We searched 14 crystals that contain phosphorus for one with a maximum zone-centre phonon frequency without LO shift of 292 cm⁻¹, to within 20 cm⁻¹. Candidates were calculated one after the other with LDA in CP2K.

Below, the candidates are listed together with their bulk modulus from earlier calculations.

| candidate | structure | bulk modulus (GPa) |
|---|---|---|
| Ga2PBr | R3m | 30.35 |
| In2PBr | Pmn2_1 | 20.92 |
| AlGa2SbP2 | P3m1 | 74.09 |
| Al2TlP3 | I-4m2 | 78.67 |
| Al3BAs2P2 | Pmm2 | 92.49 |
| Al4As3P | P-43m | 77.81 |
| Ga4SbAsP2 | P-42m | 75.12 |
| GaBSbP | P3m1 | 95.89 |
| Al4P3N | P-43m | 105.66 |
| In4BAsP4 | Imm2 | 77.32 |
| GaIn2Sb2P | I-4m2 | 56.12 |
| B2PN | P3m1 | 228.92 |
| Al3As2P | P3m1 | 78.87 |
| Al4AsP3 | P3m1 | 84.76 |

In earlier results for crystals that contain phosphorus, the bulk modulus and the maximum zone-centre phonon frequency without LO shift mostly rise together, so that a higher bulk modulus goes with a higher maximum zone-centre phonon frequency without LO shift. We use this to pick candidates.

The first candidate is Ga2PBr, whose maximum zone-centre phonon frequency without LO shift comes out as 397 cm⁻¹.

This is above the target, so we turned to In2PBr, whose bulk modulus of 20.92 GPa is lower. Its result is 290 cm⁻¹.

With this result, the crystal is identified after two runs.